The question addressed was which of 14 crystals that contain indium attains a band gap of 0.36 eV, within 0.09 eV. The band gap was calculated successively for single candidates, using PBE with SIESTA 5.4.2. The crystal structures had been relaxed beforehand with PBEsol. The table below gives the previously known mean atomic mass of each candidate.

```
candidate     structure  mean atomic mass (u)
GaIn3S4            Cmmm                    68
GaIn3N4            C2/m                    59
Li4In2CoAu          R3m                    64
YAl2InN4            R3m                    39
YAl2Ga4InN8          Pm                    41
YSc4InN6             Cm                    39
Ga3In3WO12           R3                    49
Ti12In2TlSn       P-6m2                    70
Sc4AlGa2InN8       P2/m                    36
In3P2N           Cmc2_1                    70
AlInP2            F-43m                    51
YSc2In2N5           R3m                    48
NaInO            P4/mmm                    51
Y2ScInO6             R3                    43
```

The selection is guided by earlier results for crystals that contain indium, in which a higher mean atomic mass mostly went with a smaller band gap.

1. A first calculation for Li4In2CoAu gave 0.00 eV.
2. Since the last result was too low, a candidate with a lower mean atomic mass was taken. For GaIn3N4 (59 u), 0.41 eV was obtained.

This crystal meets the tolerance and is recorded as the result of the search, which required two runs.